Effect of share of Si replaced by C on the lattice parameter a of Si (diamond), with a target value in view

Using PBEsol in VASP, I look for the share of Si replaced by C at which Si (diamond) reaches a lattice parameter a of 3.58 Å, within 0.09 Å. Runs are available at 0, 12.5, 50 and 100 % and at no other settings.

At 50 %, the result is 4.36 Å. That is too high, and one run does not show which way to go, so I try 100 %. It gives 3.56 Å. This meets the target within the tolerance, which ends the search after two runs.